Finding the pressure that gives Ga3InO6 (Cm) the wanted change in volume per atom

I want to find the pressure at which Ga3InO6 (Cm) has a change in volume per atom of -7.61 %, to within 0.20 %. The runs use PBEsol in VASP 6.6.1. The calculations can be set up at 3, 6, 9 and 12 GPa, and at no other settings.

The run at 12 GPa comes out at -12.30 %. The starting point was the extreme setting, and the value it produced was too low. Because no setting lies further out, the remaining candidates are all on one side. Running 9 GPa gives -10.94 %. From the last two runs, a linear estimate gives 1.7 GPa. The closest setting available is 3 GPa, and it gives -7.61 %. This lies within the tolerance of the target, so the search ends here.